This search looks for the pressure at which AlGaIn2O6 (P-6m2) has a maximum zone-centre phonon frequency without LO shift of 720.86 cm⁻¹, within 4.00 cm⁻¹. Each run uses PBE in Quantum ESPRESSO 7.5. Runs are available only at 0, 3, 6 and 9 GPa.

At 0 GPa, the first run gives 694.66 cm⁻¹. The starting setting was the most extreme one available. Its value fell short of the target. Settings on the far side do not exist, so the search moved the other way. With 6 GPa, the value is 730.99 cm⁻¹. A linear estimate from the last two runs puts the target near 4.3 GPa. The closest setting is 3 GPa, which gives 713.47 cm⁻¹. The search ends without a match. The target of 720.86 cm⁻¹ falls between the results for 3 GPa and 6 GPa. These are adjacent settings. Neither is within the tolerance. 3 GPa comes closest, at 713.47 cm⁻¹. Interpolating linearly gives about 4.3 GPa.